We search 10 crystals that contain iodine for a formation energy of −0.949 eV/atom. The tolerance is 0.050 eV/atom. Candidates are calculated one after the other with PBEsol in GPAW.

The volume per atom of the candidates, from earlier calculations, is listed below.

| candidate | structure | volume per atom (Å³) |
|---|---|---|
| CsRbCa2I6 | P4/mmm | 44.958 |
| Cs2LuAgI6 | Fm-3m | 41.097 |
| Cd2PI | R3m | 30.739 |
| Rb2SnI6 | Fm-3m | 41.839 |
| CsSr2AsI2 | P-6m2 | 39.559 |
| Li2Al2P2IBr | P3m1 | 25.064 |
| ScPbSe2I | I-4m2 | 33.685 |
| In2IBr | C2/m | 32.348 |
| LuI2 | fluorite | 32.845 |
| CsRbSnI6 | P4/nmm | 42.263 |

The choice follows a trend from earlier results for crystals that contain iodine: where the volume per atom is larger, the formation energy is mostly lower.

First, In2IBr: the formation energy is −0.658 eV/atom. This is too high, so a crystal with a larger volume per atom is next: ScPbSe2I, with 33.685 Å³. It gives −0.933 eV/atom. This is the crystal sought. In total, two runs were made.